Target: a strain normal to the plane of 0.72 % for BaCeO2F2 (R3m), with a tolerance of 0.10 %. The setting to vary is the biaxial strain in the (10-10) plane, and the calculations use PET-OMat-S in UPET 0.3.1. Only the settings -1, -0.5, +0.5 and +1 % are available, so the search is limited to these values.

We start at +1 % and get -1.20 %.
So far the result is too low. We know that a crystal that is stretched in a plane usually gets thinner across it, so the next run uses +0.5 %. It gives -0.62 %.
A linear estimate based on the last two runs gives -0.66 %. Next is -0.5 %, the closest available setting, with a result of 0.71 %.
That is within the tolerance, and the search ends after three runs.